To find a band gap of 2.2 eV, within 0.1 eV, among 10 crystals of space group R3, I ran PBE calculations in SIESTA 5.4.2 for one candidate after another. Structural relaxation was carried out separately, with LDA, prior to these calculations.

For guidance, the table gives the known mean atomic mass of every candidate.

```
candidate	mean atomic mass (u)
Ga2In2As3F3	65.1
NaLiTaVO6	35.8
Ga2In2Sb3F3	79.1
Sc3GaO6	30.1
Ga2In2N3F3	46.8
Ga2In2Bi3F3	105.3
Li2TaNbO6	38.4
HfTiFe2O6	43.4
Mg2TiGeO6	26.5
Ga2In2P3F3	51.9
```

For crystals of space group R3, previous results indicate that the mean atomic mass and the band gap tend to move in opposite directions: where the mean atomic mass is higher, the band gap is mostly smaller. This informs the order of candidates.

The first candidate is Ga2In2P3F3, with a calculated band gap of 0.0 eV. That is too low, so the next candidate should have a lower mean atomic mass: Mg2TiGeO6, at 26.5 u. It gave 3.4 eV. A linear estimate from the last two points places the target near a mean atomic mass of 35.5 u. The closest remaining candidate is NaLiTaVO6, at 35.8 u, which yielded 2.2 eV. This is the crystal in question, and the search ends after three runs.